Using revTPSS in VASP, we calculate the density of 11 crystals of two elements one by one until one reaches 7.195 g/cm³ within 0.200 g/cm³. The candidates and their known mean atomic masses are listed below.

```json
[
  {"candidate": "Te2Br (antifluorite)", "mean atomic mass (u)": 111.7},
  {"candidate": "MgSe (zinc blende)", "mean atomic mass (u)": 51.6},
  {"candidate": "GaF (zinc blende)", "mean atomic mass (u)": 44.4},
  {"candidate": "YTe (rock salt)", "mean atomic mass (u)": 108.3},
  {"candidate": "AgAu (P4/mmm)", "mean atomic mass (u)": 152.4},
  {"candidate": "PrZn (CsCl type)", "mean atomic mass (u)": 103.1},
  {"candidate": "Mg3Sb2 (P-3m1)", "mean atomic mass (u)": 63.3},
  {"candidate": "PbSe (rock salt)", "mean atomic mass (u)": 143.1},
  {"candidate": "ZnS (wurtzite)", "mean atomic mass (u)": 48.7},
  {"candidate": "TaS2 (CdI2 type)", "mean atomic mass (u)": 81.7},
  {"candidate": "ScCu (rock salt)", "mean atomic mass (u)": 54.3}
]
```

Among crystals of two elements, a higher mean atomic mass has mostly gone with a higher density in earlier results, and the choice follows this.

1. Starting with TaS2, we obtain a density of 6.823 g/cm³.
2. Too low. We move to a higher mean atomic mass and take PrZn (103.1 u), which gives 7.270 g/cm³.

This is the crystal that was looked for, and the search ends.